Searching crystals of two elements for a target mean nearest-neighbour distance

Here 13 crystals of two elements are checked one at a time for a mean nearest-neighbour distance of 2.3363 Å, to within 0.0300 Å, using WC in GPAW 26.7.0. The candidates and their known mean atomic mass are as follows.

```
candidate           mean atomic mass (u)
CoCu2 (CdI2 type)                   62.0
MgAu3 (Cu3Au type)                 153.8
PdTe (rock salt)                   117.0
FeAg (P4/mmm)                       81.9
TiSi2 (Fddd)                        34.7
Si3C5 (P-43m)                       18.0
In2O (Pn-3m)                        81.9
VN (rock salt)                      32.5
PbF3 (Fm-3m)                        66.0
Cu5W (P6_322)                       83.6
Si3Sn (R3m)                         50.7
GaFe3 (P6_3/mmc)                    59.3
BAs (wurtzite)                      42.9
```

Among crystals of two elements, a higher mean atomic mass has mostly gone with a larger mean nearest-neighbour distance in earlier results. That guides the choice here.

For CoCu2, the first candidate, the calculation gives 2.4848 Å. Since the result is too high, we turn to BAs, which has a lower mean atomic mass (42.9 u). It gives 2.0627 Å. Drawing a straight line through the last two results, the target should lie near a mean atomic mass of 55.3 u. The closest remaining candidate is GaFe3 (59.3 u), which gave 2.4829 Å. By a linear estimate, the target needs a mean atomic mass of about 53.6 u. Among the remaining crystals, Si3Sn is closest at 50.7 u. Its result is 2.4115 Å. The search stops here without a match. Going by the results so far and the rule behind the search, the crystal we want should have a mean atomic mass between 42.9 u and 50.7 u, but none of the untried candidates falls in that range. The closest result was for Si3Sn, at 2.4115 Å.